## ZnInAsTe (R3m): the share of As replaced by P required for a specified lattice parameter c

Calculations with MACE-MPA-0+D3(BJ) in MACE were used to establish the share of As replaced by P at which ZnInAsTe (R3m) attained a lattice parameter c of 7.399 Å, with a tolerance of 0.007 Å. The grid of settings comprised 0, 33.3, 66.7 and 100 % only.

The initial setting was 100 %, giving 7.308 Å. A value that was too low came from the first run, which used an extreme setting. The remaining settings all lay on one side, so 33.3 % was taken next, with a result of 7.402 Å. This agreed with the target of 7.399 Å within the tolerance, and no more runs were needed after two runs. Interpolation between the runs placed exactly 7.399 Å at about 35.4 %.